# Search among crystals of space group R-3m that contain chlorine for a crystal with a prescribed band gap

The search concerned 8 crystals of space group R-3m that contain chlorine. A band gap of 1.5 eV, with a tolerance of 0.1 eV, was to be found, and the candidates were calculated one at a time at the PBE level with CP2K 2026.2. The crystal structures had been relaxed beforehand with PBEsol.

The mean atomic mass was available for every candidate in advance and is tabulated below.

| candidate | mean atomic mass (u) |
|---|---|
| CsMnCl3 | 58.8 |
| Cs4MnAs2Cl12 | 61.1 |
| Li2HCl | 12.6 |
| InAgCl2 | 73.4 |
| Na4TlBrCl4 | 51.8 |
| NaAgCl2 | 50.4 |
| AgAuCl2 | 93.9 |
| LiAgCl2 | 46.4 |

In earlier results for crystals of space group R-3m that contain chlorine, candidates with a higher mean atomic mass mostly showed a smaller band gap. The search is directed accordingly.

1. The search was started with Cs4MnAs2Cl12. Its band gap was found to be 1.8 eV.
2. A result above the target was obtained, so InAgCl2 was selected, having a higher mean atomic mass of 73.4 u. The calculation gave 1.6 eV.

The target of 1.5 eV is thus met within the tolerance, and the search is concluded after two runs.